The aim is to establish the biaxial strain in the (001) plane for which the mean nearest-neighbour distance of CoGe2 (rutile) lies within 0.002 Å of 2.318 Å. To this end, runs at several settings were made with HSE06 in the unnamed code. It should be understood that results can be obtained solely at 0, +1, +2 and +3 %.

The initial run is made at 0 %. It gives 2.272 Å. At this stage the result is too low. It is known that stretching a crystal usually moves its atoms apart, and the search therefore moves to +1 %, where the value is 2.285 Å. On a linear estimate from the preceding two runs, the target should be met near +3.5 %. The next run is at +3 %, the nearest setting available, and gives 2.317 Å. At +3 % the result, 2.317 Å, is within the required tolerance. The search is complete after three runs.